Candidate search by mean nearest-neighbour distance across crystals that contain zinc

Target: a mean nearest-neighbour distance of 3.09 Å, within 0.04 Å, among 12 crystals that contain zinc. Each candidate is calculated in turn with PBEsol in VASP.

Known values of mean atomic mass for all candidates are given in the following table.

| candidate | mean atomic mass (u) |
|---|---|
| Zn4SiS6 (Cc) | 44 |
| Mg5Zn3 (Amm2) | 40 |
| Nb4Zn3Ga6Si3 (Pmm2) | 67 |
| Zn6Sb3As (R-3m) | 83 |
| LaZn3 (Cu3Au type) | 84 |
| ZnSnAs2 (Ama2) | 83 |
| BaZn (CsCl type) | 101 |
| MgZnAs2O7 (C2) | 32 |
| Zn5Cd3S8 (Cm) | 58 |
| ZnCd3S4 (P-43m) | 66 |
| ZnO (P4_2/mmc) | 41 |
| Mg3Zn2CdS6 (P3m1) | 42 |

Among crystals that contain zinc, a higher mean atomic mass has mostly gone with a larger mean nearest-neighbour distance in earlier results, and the search uses this as a guide.

Mg5Zn3 was calculated first and gives 2.89 Å. Since the result falls short, Zn4SiS6 is chosen for its higher mean atomic mass of 44 u. Result: 2.24 Å. Contrary to the trend, Zn4SiS6 moves the result away from the target. The search proceeds with mean atomic mass as a rough guide only. With the result too low, the search moves to LaZn3, whose mean atomic mass is 84 u, a higher value. It yields 3.10 Å. That matches the target of 3.09 Å, and the search ends after three runs.